The volume per atom of MgZnO2 (P4/mmm) should come to 9.11 Å³, within 0.03 Å³. The biaxial strain in the (001) plane that achieves this is sought with rigid-ion Morse in LAMMPS. At -3, -1.5, 0, +1.5 and +3 % a run is possible, and at no other setting.

Starting at 0 % yields 9.29 Å³. So far the result is too high, and stretching a crystal usually gives it more volume. That points to -3 %, which gives 8.96 Å³. From the last two runs, a linear estimate gives roughly -1.6 %. -1.5 % is the nearest setting on offer, and it yields 9.12 Å³. This lies within the tolerance. Done in three runs.

Listed here in chronological order are all the runs just described.

| strain (%) | volume per atom (Å³) |
|---|---|
| 0 | 9.29 |
| -3 | 8.96 |
| -1.5 | 9.12 |